For ScAlInN3 (P3m1) we set out to find the strain along [0001] under uniaxial stress at which its mean nearest-neighbour distance reaches 2.0260 Å, within 0.0007 Å, by calculation with SevenNet-l3i5 in SevenNet 0.13.0. The calculations could only be carried out at -2.4, -1.2, 0, +1.2 and +2.4 %, so the answer has to be read from these settings.

The search opened with a run at 0 %, which gave 2.0240 Å. The value obtained so far was too low, and since stretching a crystal usually moves its atoms apart, the search moved to +2.4 %, which gave 2.0316 Å. Since the results at 0 % and +2.4 % bracket the target, the next run was placed at +1.2 %, in between, and gave 2.0275 Å. With the neighbouring settings 0 % and +1.2 % bracketing the target of 2.0260 Å but neither result within the tolerance, the search concluded without success. Of the two, +1.2 % came nearest, at 2.0275 Å. Linear interpolation between them gives an estimate of about +0.7 %.